Among 12 crystals of space group P3m1 that contain sulfur, which one comes to a band gap of 2.37 eV, within 0.09 eV? To find out, revTPSS calculations are run in VASP, one crystal at a time. These values rest on structures relaxed earlier with PBEsol. We already have the mean atomic mass for all candidates, as listed here.

```
candidate  mean atomic mass (u)
CdZnS2                       60
Hg2SeS                      128
MgZn2SeS2                    50
MgCdS2                       50
ZnCd5S6                      68
ZnHgS2                       83
ZnS                          49
MgCd2SeS2                    65
Cd6TeS5                      80
MgPb2SeS2                    97
Zn2SeS                       60
Cd2SeS                       84
```

Earlier results for crystals of space group P3m1 that contain sulfur show that those with a higher mean atomic mass mostly have a smaller band gap. This guides the choice of the next candidate.

First calculated: MgPb2SeS2, giving 0.97 eV.

That is below the target, so the next candidate has a lower mean atomic mass: CdZnS2, at 60 u. It gives 1.59 eV.

The value falls short, so the next choice is MgZn2SeS2, with a lower mean atomic mass of 50 u. It comes out at 2.01 eV.

Below the target. Next is ZnS, with a mean atomic mass of 49 u, which is lower. The calculation gives 2.37 eV.

The result is within the tolerance. This is the crystal we were searching for.